**Finding the biaxial strain in the (0001) plane that gives WMoS4 (P-3m1) the wanted density**

Using MACE-MPA-0+D3(BJ) in MACE, I search for the biaxial strain in the (0001) plane at which the density of WMoS4 (P-3m1) equals 6.28 g/cm³, within 0.01 g/cm³. For this question, I am limited to 0, +0.5, +1 and +1.5 %.

My first run is at 0 %. The result is 6.32 g/cm³. My result is too high at this point. Since stretching a crystal usually lowers its density, the next setting should be +0.5 %. It gives 6.27 g/cm³. This is within the tolerance, so the search ends here.